We look for a crystal with a mean nearest-neighbour distance of 2.519 Å, within 0.010 Å, among 10 crystals of space group Cmme. Each candidate is calculated separately with LDA, using SIESTA.

The mean atomic mass of each candidate is known beforehand and appears in the table below.

| candidate | mean atomic mass (u) |
|---|---|
| Al2CoCu | 44.1 |
| Cd3AsP | 88.6 |
| Mg3CO | 20.2 |
| WMo | 139.9 |
| Fe2Ni | 56.8 |
| ScGeSbTe4 | 107.1 |
| FeCoNiW | 89.3 |
| Al2CuRu | 54.6 |
| Cd3BiAs | 124.2 |
| Al2CuIr | 77.4 |

The search is guided by a trend seen in earlier results for crystals of space group Cmme, where a higher mean atomic mass mostly comes with a larger mean nearest-neighbour distance.

For Cd3AsP, the first candidate, the result is 2.641 Å. To bring the value down toward the target, we move to a lower mean atomic mass with Fe2Ni, whose mean atomic mass is 56.8 u. Its result is 2.371 Å. A straight line through the last two results puts the target at a mean atomic mass of about 74.2 u. Of the candidates left, Al2CuIr (77.4 u) comes nearest, and it gave 2.520 Å. This crystal is therefore the one that was looked for, and the search ends here.